Calculations with PET-MAD-S 1.6+D3(BJ) in UPET are used to identify, among 16 crystals that contain carbon, a crystal with an elastic constant C33 of 139 GPa, within 10 GPa. Candidates are taken one at a time.

Earlier calculations give the following values of volume per atom for the candidates.

| candidate | volume per atom (Å³) |
|---|---|
| Si6SnC7 (R3m) | 11.046 |
| Ca4CBr4 (I4/mmm) | 24.336 |
| Al2CS (P3m1) | 15.160 |
| ZrSiC2 (P6_3mc) | 13.307 |
| HfSiC2 (P3m1) | 12.965 |
| In2CS (P3m1) | 20.622 |
| GePbC2 (P-4m2) | 14.912 |
| Ru4Ge3C (R3) | 13.396 |
| Si4SnC5 (R3m) | 11.365 |
| TiSiC2 (P6_3mc) | 11.609 |
| TiSiC2 (R3m) | 11.540 |
| GeC (P3m1) | 11.805 |
| Si4GeC5 (I-4m2) | 10.546 |
| SiSnC2 (R3m) | 13.051 |
| ZrSiC2 (R3m) | 13.264 |
| HfSiC2 (P6_3mc) | 12.982 |

Earlier results for crystals that contain carbon show that a larger volume per atom mostly goes with a lower elastic constant C33. This tendency guided the choice of candidates.

1. The first candidate is GePbC2, with a calculated elastic constant C33 of 201 GPa.
2. To lower the result, a candidate with a larger volume per atom is selected: Al2CS (15.160 Å³), giving 196 GPa.
3. The result lies above the target, so In2CS, whose volume per atom is larger at 20.622 Å³, is calculated next. It yields 137 GPa.

As the result lies within the tolerance, the search ended with this crystal.